Among 10 crystals of space group Cmcm, the one with a volume per atom of 11.970 Å³, within 0.600 Å³, is sought. The volume per atom is calculated with PBE in Quantum ESPRESSO 7.5 for one candidate at a time.

Known values of the mean atomic mass for the candidates are collected in the table below.

```json
[
  {"candidate": "Zr2NbN3", "mean atomic mass (u)": 52.90},
  {"candidate": "SrCuBiS3", "mean atomic mass (u)": 76.05},
  {"candidate": "K4As3", "mean atomic mass (u)": 54.45},
  {"candidate": "ZrPt", "mean atomic mass (u)": 143.15},
  {"candidate": "FeB", "mean atomic mass (u)": 33.33},
  {"candidate": "CaSi", "mean atomic mass (u)": 34.08},
  {"candidate": "AgAu2", "mean atomic mass (u)": 167.27},
  {"candidate": "C", "mean atomic mass (u)": 12.01},
  {"candidate": "TaNbO5", "mean atomic mass (u)": 50.55},
  {"candidate": "CoSO4", "mean atomic mass (u)": 25.83}
]
```

The choice of candidates is guided by earlier results for crystals of space group Cmcm, in which a higher mean atomic mass mostly goes with a larger volume per atom.

As the first candidate, ZrPt is calculated, and its volume per atom comes out as 19.384 Å³. This result is above the target, so a crystal with a lower mean atomic mass is taken next: SrCuBiS3, whose mean atomic mass is 76.05 u. It gives 23.014 Å³. The calculation of SrCuBiS3 does not follow the rule of thumb, as the result moved away from the target. Other factors besides the mean atomic mass are thus involved, and the search continues. A lower mean atomic mass is sought in the next candidate because the last result lies above the target. This leads to CoSO4, with 25.83 u, which gives 11.608 Å³. For CoSO4, the calculated value of 11.608 Å³ is sufficiently close to the target, so no further candidates are needed.